Calculations with HSE06 in VASP, one candidate at a time, are used to find which of 11 crystals with the antifluorite structure has a band gap of 1.06 eV, allowing 0.10 eV. The crystal structures used here had previously been brought to equilibrium with PBEsol. The following table gives the known mean atomic mass for every candidate.

| candidate | mean atomic mass (u) |
|---|---|
| Mg2C | 20 |
| Li2S | 15 |
| Li2Te | 47 |
| Na2O | 21 |
| Ag2O | 77 |
| Li2Se | 31 |
| Ba2Si | 101 |
| K2O | 31 |
| Zn2C | 48 |
| Ca2Sn | 66 |
| K2Se | 52 |

Earlier results for crystals with the antifluorite structure offer a useful guide: among them, a higher mean atomic mass mostly goes with a smaller band gap. That pattern shapes the choice of which candidate to try.

To start with, Ba2Si is calculated and gives 0.33 eV.

Since the value is below the target, the search moves to a crystal with a lower mean atomic mass, namely Ag2O (77 u), which gives 0.00 eV.

Contrary to the rule of thumb, Ag2O lands further from the target, a reminder that the mean atomic mass does not tell the whole story. The search continues from here. Being too low, the result points towards a lower mean atomic mass, so K2Se is tried next. Its mean atomic mass is 52 u, and it yields 3.12 eV.

Drawing a straight line through the two latest results suggests a mean atomic mass of roughly 69 u. The nearest remaining candidate is Ca2Sn, at 66 u, which yields 1.05 eV.

This result is close enough to the target of 1.06 eV, which makes this crystal the one sought.